You wanted to know what biaxial strain in the (001) plane brings the strain normal to the plane of Zr2Ti3N5 (C2/m) to 0.875 %, give or take 0.090 %. I ran PBE calculations in VASP 6.6.1 to find out. We can run at -1.5, -0.75, +0.75 and +1.5 %, but not at anything in between or beyond those.

I started at −0.75 %, which gave 0.462 %.
So far the value had come out too low. As a crystal that is stretched in a plane usually gets thinner across it, the sensible next step was −1.5 %, and that run gave 0.938 %.
That falls within the tolerance, so no further runs were needed.